Searching crystals of space group Cm for a wanted mean nearest-neighbour distance

The task: among 11 crystals of space group Cm, find a crystal with a mean nearest-neighbour distance of 2.96 Å, within 0.03 Å. UPET with PET-OMAD-S calculates one candidate after another.

The table below lists the mean atomic mass of each candidate, which is already known:

```json
[
  {"candidate": "Co3SiSn3", "mean atomic mass (u)": 80.14},
  {"candidate": "MgCdSeS", "mean atomic mass (u)": 61.94},
  {"candidate": "AlGaIn4Sb2P4", "mean atomic mass (u)": 76.95},
  {"candidate": "Bi3SbTe5Se", "mean atomic mass (u)": 146.57},
  {"candidate": "Ba2Mg4Bi3As", "mean atomic mass (u)": 107.37},
  {"candidate": "In3SbAs2", "mean atomic mass (u)": 102.68},
  {"candidate": "In3AsPN", "mean atomic mass (u)": 77.39},
  {"candidate": "In3Ag3TeSe5", "mean atomic mass (u)": 99.21},
  {"candidate": "Sc3AlO6", "mean atomic mass (u)": 25.78},
  {"candidate": "CdPb4Te2Se3", "mean atomic mass (u)": 143.33},
  {"candidate": "Ta3Nb3CN5", "mean atomic mass (u)": 75.30}
]
```

Earlier results for crystals of space group Cm guide the search. In these crystals, the mean nearest-neighbour distance is mostly larger when the mean atomic mass is higher. We begin with MgCdSeS and obtain 2.51 Å. Since the value is too low, we choose Ba2Mg4Bi3As, with a higher mean atomic mass of 107.37 u. The calculation gives 2.95 Å. So the search ends here, with the crystal it looks for.